### Locating the strain along [010] under uniaxial stress at which W4SeS7 (Pm) attains a target volume per atom

Calculations with PET-MAD-S 1.6+D3(BJ), performed in UPET 0.3.1, are used to determine the strain along [010] under uniaxial stress at which the volume per atom of W4SeS7 (Pm) equals 18.378 Å³ to within 0.010 Å³. Calculations are available only at the following settings: -1, -0.5, 0, +0.5 and +1 %.

The first run, at 0 %, gives 18.305 Å³. The result up to this point is too low. Given that stretching a crystal usually gives it more volume, the setting +0.5 % is examined next. It gives 18.376 Å³. This is within the tolerance around the target, and no further runs are needed. The search required two runs in total.